Calculations with PBEsol in VASP were made, one candidate at a time, to find which of 16 crystals of two elements had a cohesive energy of 3.71 eV/atom within 0.10 eV/atom. These calculations used structures relaxed previously with r2SCAN. The table below lists the known mean atomic mass of each candidate.

```json
[
  {"candidate": "BaO", "structure": "P6_3/mmc", "mean atomic mass (u)": 77},
  {"candidate": "SrO", "structure": "P6_3/mmc", "mean atomic mass (u)": 52},
  {"candidate": "MgSe", "structure": "wurtzite", "mean atomic mass (u)": 52},
  {"candidate": "SnS2", "structure": "I-42d", "mean atomic mass (u)": 61},
  {"candidate": "SrO", "structure": "rock salt", "mean atomic mass (u)": 52},
  {"candidate": "SrC2", "structure": "C2/m", "mean atomic mass (u)": 37},
  {"candidate": "Rb2O", "structure": "antifluorite", "mean atomic mass (u)": 62},
  {"candidate": "MgTe", "structure": "NiAs type", "mean atomic mass (u)": 76},
  {"candidate": "AlN", "structure": "zinc blende", "mean atomic mass (u)": 20},
  {"candidate": "K2O", "structure": "antifluorite", "mean atomic mass (u)": 31},
  {"candidate": "AlAs", "structure": "zinc blende", "mean atomic mass (u)": 51},
  {"candidate": "SeO3", "structure": "R-3c", "mean atomic mass (u)": 32},
  {"candidate": "GaSb", "structure": "zinc blende", "mean atomic mass (u)": 96},
  {"candidate": "MgC2", "structure": "P4_2/mnm", "mean atomic mass (u)": 16},
  {"candidate": "ZnTe", "structure": "zinc blende", "mean atomic mass (u)": 96},
  {"candidate": "CaC2", "structure": "P4_2/mnm", "mean atomic mass (u)": 21}
]
```

Previous results for crystals of two elements indicated that the cohesive energy mostly fell as the mean atomic mass rose, those with a higher mean atomic mass having a lower cohesive energy. The search followed this.

The first candidate was MgTe, with a cohesive energy of 3.11 eV/atom. Being too low, the result pointed to a lower mean atomic mass. Rb2O (62 u) was calculated next and gave 2.65 eV/atom. With Rb2O, the result moved away from the target despite its mean atomic mass. The rule of thumb did not hold here, and the search went on. Since the value fell short of the target, SrC2, with its lower mean atomic mass of 37 u, was taken next, giving 6.03 eV/atom. This was too high, so a crystal with a higher mean atomic mass came next: SrO (P6_3/mmc), whose mean atomic mass was 52 u. It gave 5.33 eV/atom. The value was above the target. A higher mean atomic mass was needed, and SnS2, at 61 u, gave 3.74 eV/atom. This one fell within the tolerance and was taken as the result of the search for 3.71 eV/atom.